Which of the crystals that contain selenium has the wanted maximum zone-centre phonon frequency without LO shift

We now ask which of 11 crystals that contain selenium has a maximum zone-centre phonon frequency without LO shift of 277 cm⁻¹, within 9 cm⁻¹. The maximum zone-centre phonon frequency without LO shift is calculated with SevenNet-0+D3(BJ) in SevenNet, one candidate at a time.

Earlier calculations provide the mean nearest-neighbour distance of every candidate, which we collect here.

| candidate | structure | mean nearest-neighbour distance (Å) |
|---|---|---|
| Bi2Sb4Te7Se2 | Cm | 2.985 |
| Ga7InSe7S | P3m1 | 2.470 |
| Al4TeSe2S | P3m1 | 2.461 |
| GeSn3Se7S | Pm | 2.625 |
| Ga3InSe4 | P3m1 | 2.511 |
| Cd2SeS | R3m | 2.568 |
| Ga4TeSe2S | P3m1 | 2.455 |
| In4TeSe2S | P3m1 | 2.673 |
| Ga6In2Se5S3 | P3m1 | 2.469 |
| HfSnSe2S2 | P2/m | 2.592 |
| Sr2NiSeO6 | I4/m | 2.012 |

In earlier results for crystals that contain selenium, crystals whose mean nearest-neighbour distance is larger mostly have a maximum zone-centre phonon frequency without LO shift that is lower. This gives us a reasonable order in which to try the candidates.

The first candidate is Cd2SeS, and its maximum zone-centre phonon frequency without LO shift comes out as 258 cm⁻¹. We are below the target, and a crystal with a smaller mean nearest-neighbour distance comes next: Ga3InSe4, at 2.511 Å. Its result is 275 cm⁻¹. That matches the target of 277 cm⁻¹, so this is the crystal we wanted, and the search is complete after two runs.